We searched for the biaxial strain in the (11-20) plane that gave ZnS (wurtzite) a mean nearest-neighbour distance of 2.319 Å, within 0.003 Å. The calculations used CHGNet 0.3.0 in the chgnet package. The answer had to come from runs at -3, -1.5, 0, +1.5 and +3 %. Those were the only settings allowed.

At 0 %, the first run gave 2.361 Å. The current value was too high. The next step followed from the fact that stretching a crystal usually moves its atoms apart. We chose -1.5 %. It gave 2.341 Å. The linear estimate from the last two runs was about -3.2 %. The nearest setting we could use was -3 %. There the value was 2.320 Å. That fell within the tolerance. No further run was needed.